A search over the share of As replaced by Se for the lattice parameter c of Al5GaAs6 (Pmm2)

The aim of this search is to find the share of As replaced by Se at which the lattice parameter c of Al5GaAs6 (Pmm2) reaches 5.6995 Å, within 0.0010 Å. The question is answered with PET-MAD-S 1.6 calculations in UPET 0.3.1. Runs can be carried out only at 0, 4.17, 8.33 and 16.67 %, so the answer has to be found among these settings.

The initial run is made at 8.33 % and gives 5.6918 Å. With the value below the target and only one run available, it is not clear in which direction to proceed, so the setting is tried at 0 % as well. This gives 5.6807 Å. A linear estimate from the last two points puts the target at roughly 14.1 %. The next run is therefore made at 16.67 %, the nearest available setting, and gives 5.6998 Å. This is close enough to the target to end the search, which took three runs in total.